We want the mean nearest-neighbour distance of Mg2Cd2Te2SeS (Pmm2) to equal 2.6350 Å, within 0.0007 Å. The setting we vary is the biaxial strain in the (001) plane. Each run is a PET-OMat-S calculation in UPET 0.3.1. Keep in mind that only a few settings are available. They are -1, -0.5, 0, +0.5 and +1 %.

First we try 0 %. We obtain 2.6367 Å. The current value is too high. Here the physics helps, since stretching a crystal usually moves its atoms apart. The next setting is therefore -0.5 %. It gives 2.6334 Å. Look at -0.5 % and 0 %. No other setting lies between them. The target of 2.6350 Å falls between their results. But both results miss the tolerance. So the search ends with -0.5 % as the closest, at 2.6334 Å. Drawing a straight line between the two results gives about -0.26 %.